Crystals that contain tin with a desired minimum direct gap

Among 15 crystals that contain tin, we seek one with a minimum direct gap of 0.70 eV ± 0.10 eV, computing candidates in turn with SCAN using GPAW. The underlying crystal structures were obtained by relaxation with PBE. For guidance, the mean atomic mass of each candidate is listed:

| candidate | mean atomic mass (u) |
|---|---|
| Si3Sn (R3m) | 51 |
| Rb2SnF6 (P-3m1) | 45 |
| SrSnO3 (cubic perovskite) | 51 |
| LuAuSn (half-Heusler) | 164 |
| SnO2 (rutile) | 50 |
| SnO2 (Fd-3m) | 50 |
| SnO2 (P3_221) | 50 |
| Mg2GeSnO6 (R3) | 34 |
| AuSn2BiO6 (Pmm2) | 74 |
| SnSiO4 (F-43m) | 35 |
| Cs2SnPbI6 (P4/mmm) | 135 |
| HfSnO4 (P-4m2) | 60 |
| Si3Sn (P3m1) | 51 |
| HfSnO4 (Cmmm) | 60 |
| Cs2SnPbCl6 (P4/mmm) | 80 |

Guided by earlier results, in which crystals that contain tin with a higher mean atomic mass mostly show a smaller minimum direct gap, the search proceeds accordingly. SnSiO4 is tried first, with a minimum direct gap of 3.48 eV. This is too high, so a crystal with a higher mean atomic mass follows: Cs2SnPbCl6 (80 u), giving 1.69 eV. The value is too high. Cs2SnPbI6, with a higher mean atomic mass (135 u), gives 0.97 eV. A straight line through the last two results puts the target at a mean atomic mass of about 156 u. Of the remaining candidates, LuAuSn (164 u) comes nearest and gives 0.68 eV. The search stops here: this is the crystal sought.